## Matching a wanted work function within a set of sheets that contain tantalum

In this section, 13 sheets that contain tantalum were searched for one with a work function of 4.88 eV to within 0.03 eV. The runs were made one after another with PBE+D3(BJ) in GPAW.

Previous calculations supplied the mean nearest-neighbour distance of all candidates, which are set out in the following table.

| candidate | form | mean nearest-neighbour distance (Å) |
|---|---|---|
| HfTaTe2S2 | single layer | 2.604 |
| Ta2Se3S | single layer | 2.528 |
| TaSe2 | turned 180°, Se over Ta | 2.597 |
| TaNb2Se6 | single layer | 2.577 |
| TaBiSe2S2 | single layer | 2.552 |
| Ta2NiS5 | single layer | 2.345 |
| TaBiSe4 | 2 layers | 2.628 |
| TaWTe4 | single layer | 2.741 |
| Zr3TaTe8 | single layer | 2.850 |
| ZrTaS4 | single layer | 2.488 |
| TaSeS | 3 layers | 2.512 |
| TaWSe4 | single layer | 2.556 |
| ZrHfTaSe6 | 2 layers | 2.631 |

The selection was guided by earlier results for sheets that contain tantalum, in which the work function was mostly smaller where the mean nearest-neighbour distance was larger. Starting with TaBiSe2S2, the calculation gave 5.58 eV. Since the result was too high, the search moved to TaWTe4, a crystal with a larger mean nearest-neighbour distance of 2.741 Å. Its value was 4.86 eV. This crystal was therefore the one sought, and the search ended after two runs.